Control of mean nearest-neighbour distance in SiO2 (P6_222) by biaxial strain in the (10-10) plane

Using rigid-ion Morse in LAMMPS, runs at several settings of the biaxial strain in the (10-10) plane are made until the mean nearest-neighbour distance of SiO2 (P6_222) lies within 0.0007 Å of 1.5961 Å. Calculations are available only at -1, 0, +1 and +2 %.

We start at +1 %, which gives 1.6055 Å. Given that stretching a crystal usually moves its atoms apart and that the present value is too high, the next run uses -1 %. Its result is 1.5959 Å. The target value 1.5961 Å is reached within the tolerance, which ends the search. Exactly 1.5961 Å would require about -0.96 %, as interpolation between the runs shows.